Which share of Hf replaced by Nb brings Zr2Hf3N5 (C2/m) to the wanted shear modulus

To find the share of Hf replaced by Nb at which the shear modulus of Zr2Hf3N5 (C2/m) comes to 88 GPa (within 1 GPa), I did a series of SevenNet-0 calculations with SevenNet 0.13.0. Keep in mind that the calculations can only be done at 0, 33.3, 66.7 and 100 %.

First I tried 33.3 % and got 95 GPa.

Since the value was too high and a single run gives no direction, I tried 0 % next and got 96 GPa.

The step moved away from the target, so the next run was at 66.7 %, on the other side, giving 88 GPa.

That was close enough, so the search ended after three runs.

The table that follows lists the same runs again, in the order in which they were made.

```
share replaced (%)  shear modulus (GPa)
33.3                                 95
0                                    96
66.7                                 88
```